Using PBE+D3(BJ) in GPAW 26.7.0, we calculate the minimum direct gap of WSe2 (P6_3/mmc) at several values of the number of layers until it reaches 1.68 eV, within 0.01 eV. Here the available settings are 1, 2, 3 and 4 layers, and results exist for no others.

The first run, at 2 layers, gives 1.63 eV.

The value is below the target, but one run alone does not show the direction, so we try 3 layers next and obtain 1.60 eV.

The direction was wrong. Going to the other side, to 1 layer, yields 1.68 eV.

That is close enough to the target, and the search is complete after three runs.